## Choice of a crystal with a prescribed electron affinity from films that contain selenium

The question here is which of 11 films that contain selenium has an electron affinity of 4.671 eV, within 0.060 eV. I calculated the electron affinity for one candidate at a time with PBEsol in VASP.

The table below lists the band gap of each candidate, taken from earlier calculations.

```
candidate          crystal structure                    film  band gap (eV)
Zn3BeSeS3(11-20)                P3m1                   7.5 Å            2.7
MgPbSeS(11-20)                 P-6m2                   5.9 Å            0.5
InCuSe2(110)                   I-42d                  10.2 Å            0.5
Cd2SnTeSe2(11-20)               P3m1                   8.4 Å            0.3
MgZn3Se2S2(11-20)               P3m1                   3.9 Å            3.0
CsKSe(110)              half-Heusler                   5.7 Å            1.8
CdSe(110)                          –  9 Å, Se at the surface            1.4
PdSeS(010)                P2_12_12_1                   8.6 Å            0.2
Sn2Pb3Se4S(11-20)                R3m                   4.2 Å            1.3
PdPtSe2S2(001)                P2_1/c                  11.2 Å            0.2
ZnHgSe2(11-20)                   R3m                  10.4 Å            0.9
```

Earlier results for films that contain selenium show that those with a larger band gap mostly have a smaller electron affinity, and I used this to guide the choice.

1. I began with Cd2SnTeSe2(11-20), which gave 4.126 eV.
2. To bring the value up, I chose PdSeS(010), whose band gap is smaller at 0.2 eV. Its result was 4.690 eV.

Its value matches the target of 4.671 eV within the tolerance, so this is the crystal I was looking for.